The question was which of 8 crystals with the zinc-blende structure has a maximum zone-centre phonon frequency without LO shift of 204 cm⁻¹, within 9 cm⁻¹. The maximum zone-centre phonon frequency without LO shift was calculated with RPBE in VASP 6.6.1, for one candidate at a time.

The following table lists the mean atomic mass of each candidate, as already known:

```json
[
  {"candidate": "InP", "mean atomic mass (u)": 72.9},
  {"candidate": "PtGe", "mean atomic mass (u)": 133.9},
  {"candidate": "HfGe", "mean atomic mass (u)": 125.6},
  {"candidate": "AlP", "mean atomic mass (u)": 29.0},
  {"candidate": "GaSb", "mean atomic mass (u)": 95.7},
  {"candidate": "SiC", "mean atomic mass (u)": 20.0},
  {"candidate": "AlSb", "mean atomic mass (u)": 74.4},
  {"candidate": "ZnO", "mean atomic mass (u)": 40.7}
]
```

Earlier results for crystals with the zinc-blende structure show that those with a higher mean atomic mass mostly have a lower maximum zone-centre phonon frequency without LO shift, and this was used to guide the choice of candidates. The first candidate taken was InP, and its maximum zone-centre phonon frequency without LO shift came out as 274 cm⁻¹. To bring the result down, GaSb was taken next, as its mean atomic mass of 95.7 u is higher. It gave 203 cm⁻¹. The search ended with GaSb: its value of 203 cm⁻¹ meets the target, after two runs.